Searching among crystals that contain magnesium for a given formation energy

Among 15 crystals that contain magnesium, we seek one whose formation energy is -3.1301 eV/atom, to within 0.1000 eV/atom. Each candidate is calculated in turn with SCAN, using VASP 6.6.1.

For each candidate, the volume per atom has already been calculated. The table gives these values.

| candidate | structure | volume per atom (Å³) |
|---|---|---|
| LaYMgO4 | I4mm | 12.67 |
| Mg4TiSiO8 | F-43m | 9.87 |
| MgTiO3 | cubic perovskite | 11.06 |
| MgO | rock salt | 9.16 |
| MgGeN2 | P3m1 | 11.90 |
| MgZn3O4 | Amm2 | 12.27 |
| MgSiN2 | R3m | 10.75 |
| Mg3As2 | Pn-3m | 23.18 |
| Mg3ZnN | Pm-3m | 15.16 |
| Mg2CdCu | Heusler | 17.42 |
| MgSnAs2 | P3m1 | 27.67 |
| CsMgF3 | cubic perovskite | 14.53 |
| Mg3SiSn2N6 | P31m | 12.73 |
| MgSb2O6 | P-42_1m | 11.46 |
| SrMg2AlIn | I4mm | 26.50 |

The choice is guided by a tendency seen in earlier results for crystals that contain magnesium: a larger volume per atom mostly goes with a higher formation energy.

The search starts at Mg2CdCu, whose calculated formation energy is -0.1274 eV/atom.

The result exceeds the target. We therefore turn to MgO, whose volume per atom is smaller at 9.16 Å³, and obtain -3.0812 eV/atom.

The result matches the target of -3.1301 eV/atom within the tolerance, so this is the crystal we were looking for.